We want the strain along [0001] under uniaxial stress at which BN (P6_3/mmc) has a band gap of 3.43 eV, to within 0.01 eV. The runs below use LDA in FLEUR. Before these calculations, all structures had been relaxed with r2SCAN+rVV10. Only the settings 0, +1, +2 and +3 % can be used here, so any value in between has to be judged from these runs.

Starting at 0 %, we obtain 3.37 eV. Starting from an extreme setting, the first result was too low. Settings on that side are exhausted by definition, so we move inward to +2 %. The result there is 3.47 eV. Drawing a straight line through the last two results, the target falls at about +1.2 %. The nearest setting we can use is +1 %. It gives 3.42 eV. This falls inside the tolerance, so no further runs are needed. In total the search took three runs.